The target was an effective electron mass of 0.31 mₑ, within 0.02 mₑ, among 13 crystals that contain aluminium. Calculations used PBEsol in VASP, one candidate at a time.

Values of band gap for all candidates were available from earlier calculations and are tabulated below.

```
candidate     structure  band gap (eV)
Al2In2AsP3         Fmm2          1.276
Al3In3SbAs4P         Cm          0.638
ZnAl4CdO8            Cm          1.984
Al4Bi2O9           Pbam          2.680
YAl4N5             R-3m          0.311
AlAg2F5          P4/mmm          1.589
AlInSe3              Cm          0.707
AlGaInN3         Cmc2_1          1.388
AlGaInAs3            Cc          0.580
YAl2GaO6             Cm          3.163
AlB5N6               R3          4.992
Al2BBiO6             C2          3.517
AlGa7As5P3           Pm          0.954
```

Earlier results for crystals that contain aluminium showed that those with a larger band gap mostly had a larger effective electron mass. This trend guided the choice of candidates. Candidate 1, AlInSe3, gave an effective electron mass of 0.14 mₑ. Too low. A larger band gap was sought, and ZnAl4CdO8, at 1.984 eV, gave 0.34 mₑ. A straight line through the two latest results set the target near a band gap of 1.792 eV, so AlAg2F5, at 1.589 eV, was calculated next. It gave 0.48 mₑ. The result for AlAg2F5 moved away from the target, against the rule of thumb, so the band gap was not all that counted. The search continued. Since the value exceeded the target, AlGa7As5P3 was chosen for its smaller band gap of 0.954 eV. Its result was 0.07 mₑ. The last two results, joined by a straight line, pointed to a band gap of about 1.326 eV. Among the remaining crystals, Al2In2AsP3 was closest at 1.276 eV, giving 0.31 mₑ. It matched 0.31 mₑ within the tolerance, which identified it as the crystal looked for. The search took five runs.